I searched 12 crystals that contain antimony for a band gap of 0.761 eV, allowing 0.100 eV either way, calculating one candidate at a time with HSE06 in VASP. Before these calculations, the crystal structures were relaxed with PBEsol.

I already had the mean atomic mass of each candidate. The list follows.

<table>
<tr><th>candidate</th><th>structure</th><th>mean atomic mass (u)</th></tr>
<tr><td>AlIn2Sb2P</td><td>I-4m2</td><td>88.52</td></tr>
<tr><td>Al3In3Sb4As2</td><td>Cm</td><td>88.52</td></tr>
<tr><td>KSbO3</td><td>Fd-3m</td><td>41.77</td></tr>
<tr><td>Al4GaSb5</td><td>R3m</td><td>78.65</td></tr>
<tr><td>K2TaSbO6</td><td>Fm-3m</td><td>47.69</td></tr>
<tr><td>SbO2</td><td>C2/c</td><td>51.25</td></tr>
<tr><td>AlIn3Sb2P2</td><td>R3m</td><td>84.61</td></tr>
<tr><td>Fe2SbAsS2</td><td>P2_1</td><td>62.08</td></tr>
<tr><td>AlIn2Sb3</td><td>P3m1</td><td>103.65</td></tr>
<tr><td>ZrCoSb</td><td>half-Heusler</td><td>90.64</td></tr>
<tr><td>Al2Ga2Sb3As</td><td>Cm</td><td>79.20</td></tr>
<tr><td>Al2GaInSb4</td><td>R3m</td><td>90.69</td></tr>
</table>

Earlier results show that, among crystals that contain antimony, a higher mean atomic mass mostly goes with a smaller band gap. This guided which candidate I tried next.

I calculated Fe2SbAsS2 first. The result was 1.395 eV.

Since the result was too high, the next candidate needed a higher mean atomic mass. I chose Al4GaSb5, with 78.65 u, and got 1.381 eV.

The value lies above the target, so I went on to AlIn2Sb2P, whose mean atomic mass is higher (88.52 u). It gave 0.962 eV.

A linear estimate from the last two results points to a mean atomic mass of about 93.25 u. Among those left, Al2GaInSb4 with 90.69 u comes closest, and its result was 0.849 eV.

That matches the target of 0.761 eV within the tolerance, which makes this crystal the one sought. The search took four runs.